## Finding the biaxial strain in the (0001) plane at which CaBe2CS (P3m1) attains a chosen minimum optical phonon frequency

I sought the biaxial strain in the (0001) plane at which the minimum optical phonon frequency of CaBe2CS (P3m1) reaches 169 cm⁻¹ within 1 cm⁻¹, using PBE calculations in Quantum ESPRESSO 7.5. Calculations can be carried out only at the following settings: 0, +1.2, +2.4 and +3.6 %.

I started the search at 0 %, which gave 175 cm⁻¹. Starting from an extreme setting gave a value that was too high. With every remaining setting on one side, +2.4 % was tried next, and the result was 169 cm⁻¹. This lies within the tolerance around the target of 169 cm⁻¹, so I ended the search after two runs.